### Selection of films with (100) faces by ionisation energy

Among 12 films with (100) faces, one with an ionisation energy of 4.082 eV, within 0.100 eV, was sought. Candidates were calculated one after another with PBEsol, using VASP 6.6.1.

Below, each candidate is listed with its band gap, taken from earlier calculations.

| candidate | crystal structure | film | band gap (eV) |
|---|---|---|---|
| BaTe3(100) | P-42_1m | 4.0 Å | 0.617 |
| GaInSeS(100) | Pmn2_1 | 3.9 Å | 1.094 |
| Zn4CdSe5(100) | I-4m2 | 8.1 Å | 1.655 |
| SnSiO4(100) | I-4 | 5.3 Å | 2.486 |
| CoSbS(100) | Pmn2_1 | 3.6 Å | 0.224 |
| SiO2(100) | P4_12_12 | 10.1 Å | 2.297 |
| AlGaO3(100) | C2/m | 5.8 Å | 3.098 |
| Mg4HgTe5(100) | I-4 | 5.1 Å | 1.921 |
| Si5C(100) | I-4m2 | 5.4 Å, H-capped | 0.193 |
| GePbSeS(100) | Pmn2_1 | 8.0 Å | 0.850 |
| RbO(100) | Immm | 4.2 Å | 0.985 |
| AlGaInN3(100) | P2_1 | 14.7 Å | 1.460 |

The choice of candidates followed earlier results for films with (100) faces, in which a larger band gap mostly came with a higher ionisation energy.

For the first candidate, AlGaInN3(100), the result was 5.610 eV.

The value lay above the target, so BaTe3(100), with a smaller band gap (0.617 eV), followed. It gave 4.339 eV.

Drawing a straight line through the previous two results pointed to a band gap of about 0.447 eV. Among those left, CoSbS(100) (0.224 eV) was closest. Its result was 4.824 eV.

The result for CoSbS(100) moved away from the target, against the rule of thumb, so the band gap was not all that counted. A candidate with a smaller band gap was needed because the result was too high. Si5C(100), with 0.193 eV, gave 4.092 eV.

This crystal matched the target of 4.082 eV, and the search was ended after four runs.